I searched for the share of Rh replaced by Co that gives HfRh3Ir3As4 (Amm2) a lattice parameter c of 12.2935 Å, accepting a deviation of 0.0500 Å. All runs used PBE with CP2K. It should be said that the calculations are restricted to 0, 33.3, 66.7 and 100 %.

At 66.7 %, the calculation gives 12.4076 Å. That is too high, and a single run does not show which way to go, so the next run was at 33.3 %. It gave 12.6061 Å. A straight line through the last two runs reaches the target at about 86 %. The nearest available setting is 100 %, which gave 12.1816 Å. The target of 12.2935 Å falls between the results obtained at the neighbouring settings 66.7 % and 100 %. Neither is within the tolerance, so no setting is found. The closest result is the one for 100 %, namely 12.1816 Å. A linear estimate between the two points gives about 84 %.